### Adjusting the share of Ge replaced by Si to obtain a given lattice parameter a in GeC (rock salt)

To find the share of Ge replaced by Si for which the lattice parameter a of GeC (rock salt) is 4.27 Å (within 0.02 Å), I ran a series of MACE-MPA-0 calculations in MACE 0.3.16. Only 0, 25, 50, 75 and 100 % can be used as settings.

I started at 75 %, which gives 4.19 Å. The result falls short of the target, but from one run I cannot tell whether to increase or decrease the setting. A second run at 25 % gives 4.37 Å. A linear estimate from the last two points gives about 53 %, so I chose the nearest available setting, 50 %. This yields 4.28 Å. This falls within the tolerance, which ends the search after three runs.

The table below lists all runs described above, in the order in which I carried them out.

```json
[
  {"share replaced (%)": 75, "a (Å)": 4.19},
  {"share replaced (%)": 25, "a (Å)": 4.37},
  {"share replaced (%)": 50, "a (Å)": 4.28}
]
```